**Search over strain along [0001] under uniaxial stress for a given uniaxial stress in ZrN (NiAs type)**

Calculations with r2SCAN in VASP 6.6.1 serve to determine the strain along [0001] under uniaxial stress at which ZrN (NiAs type) reaches a uniaxial stress of -3.5 GPa, within 0.5 GPa. The accessible settings are limited to -1, -0.5, +0.5 and +1 %, and no intermediate values can be run.

At +1 %, the first run gives 4.8 GPa. Because more stretching needs more tensile stress, a value that is too high indicates which side to search next. The choice is +0.5 %, giving 2.4 GPa.

A straight line through the last two runs reaches the target at about -0.73 %. The nearest available setting is -0.5 %, which gives -2.4 GPa. Since the last step was too small, the next run goes further, to -1 %, and gives -5.0 GPa. No setting meets the tolerance. The target of -3.5 GPa lies between the results for -1 % and -0.5 %, which are neighbouring settings, but neither result is close enough. The closest is -0.5 %, with -2.4 GPa. A straight line between the two results reaches the target at about -0.71 %.